This entry seeks a crystal with a minimum direct gap of 1.204 eV, within 0.040 eV, among 11 crystals of space group R3m. Each candidate is calculated in turn with PBEsol, using SIESTA 5.4.2. The geometries were taken from an earlier relaxation with LDA. For all candidates the mean atomic mass is available in advance:

```
candidate  mean atomic mass (u)
Zn5TeSe4                     77
CaMgPt3O8                    60
ScZnInO4                     41
CaPt3PbO8                    74
Si9Ge                        33
SrCaPt3O8                    65
Sc3AlInN5                    35
BaCaPt3O8                    69
Al3BAs4                      49
Si7Ge                        34
Al3BP4                       27
```

Earlier results for crystals of space group R3m show that those with a higher mean atomic mass mostly have a smaller minimum direct gap. This guides the choice of candidate.

CaPt3PbO8 is taken first. Its minimum direct gap is 0.635 eV. The value lies below the target, so Al3BAs4, whose mean atomic mass of 49 u is lower, is calculated next, giving 0.565 eV. With Al3BAs4, the search moves away from the target despite the rule of thumb, indicating that more than the mean atomic mass matters. With the result below the target, Al3BP4 follows, having a mean atomic mass of 27 u, which is lower. Its result is 1.218 eV. As the value meets the target of 1.204 eV within the tolerance, the search ends with this crystal.